Among 14 crystals that contain selenium, one with a density of 7.95 g/cm³ within 0.20 g/cm³ is sought. Each candidate is calculated separately using SevenNet-l3i5 in SevenNet 0.13.0.

For all candidates the mean atomic mass is known in advance. The values are:

```
candidate    structure  mean atomic mass (u)
Hg2TeSe            R3m                151.94
MgZnSe2           Cmmm                 61.91
GaInTeSe          P2/m                 97.78
Mg3Zn4Se4S3       Imm2                 53.32
BaSn2PbSe6      P4/mmm                105.58
InBSeF4          F-43m                 40.08
Zn4Se3O           Amm2                 64.30
AlInSe3       P6_3/mmc                 75.74
NbSe2F          P4/mmm                 67.46
GaInTeSe          Ima2                 97.78
PdSe         NiAs type                 92.70
Hf5Se4            I4/m                134.26
NbCu3Se4         P-43m                 74.93
TlBiSeS         P4/mmm                131.10
```

The choice was guided by earlier results for crystals that contain selenium, in which a higher mean atomic mass mostly comes with a higher density.

The first candidate is GaInTeSe (P2/m), with a density of 6.00 g/cm³. The value is below the target, and TlBiSeS, with a higher mean atomic mass of 131.10 u, is tried next. It gives 7.89 g/cm³. With this result the search is complete: this crystal is the one required.